**Finding a crystal with the wanted maximum zone-centre phonon frequency without LO shift among crystals of space group Pmn2_1**

The goal is a maximum zone-centre phonon frequency without LO shift of 678.49 cm⁻¹, within 20.00 cm⁻¹, among 14 crystals of space group Pmn2_1. We calculate candidates one by one with SevenNet-l3i5 in SevenNet. We start from the mean atomic mass, already known for all candidates:

```json
[
  {"candidate": "TiMoSi2", "mean atomic mass (u)": 50.00},
  {"candidate": "CoNiSiGe", "mean atomic mass (u)": 54.59},
  {"candidate": "ZrNbO4", "mean atomic mass (u)": 41.35},
  {"candidate": "Si2Ge3Sn", "mean atomic mass (u)": 65.46},
  {"candidate": "CoNiB2", "mean atomic mass (u)": 34.81},
  {"candidate": "TiNbO4", "mean atomic mass (u)": 34.13},
  {"candidate": "YTaO4", "mean atomic mass (u)": 55.64},
  {"candidate": "TiCo2NiSi2", "mean atomic mass (u)": 46.77},
  {"candidate": "NiPdSi2", "mean atomic mass (u)": 55.32},
  {"candidate": "ZrNiSi2", "mean atomic mass (u)": 51.52},
  {"candidate": "Pt2SiGe", "mean atomic mass (u)": 122.72},
  {"candidate": "NbVO5", "mean atomic mass (u)": 31.98},
  {"candidate": "ZrTiSi2", "mean atomic mass (u)": 48.82},
  {"candidate": "FeBiBr", "mean atomic mass (u)": 114.91}
]
```

Among crystals of space group Pmn2_1, a higher mean atomic mass mostly goes with a lower maximum zone-centre phonon frequency without LO shift, according to earlier results. This guides which candidate we try.

We begin with Si2Ge3Sn and obtain a maximum zone-centre phonon frequency without LO shift of 425.86 cm⁻¹. Since the value is too low, we try NbVO5, which has a lower mean atomic mass (31.98 u). It gives 945.97 cm⁻¹. A straight line through the last two results puts the target at a mean atomic mass of about 49.20 u. Of the crystals left, ZrTiSi2 comes nearest, with 48.82 u. It gives 412.30 cm⁻¹. From the last two points, a straight line gave about 40.42 u for the mean atomic mass at the target. ZrNbO4, with 41.35 u, was nearest among those left and gave 666.57 cm⁻¹. This is the crystal we look for, and no further candidates are needed.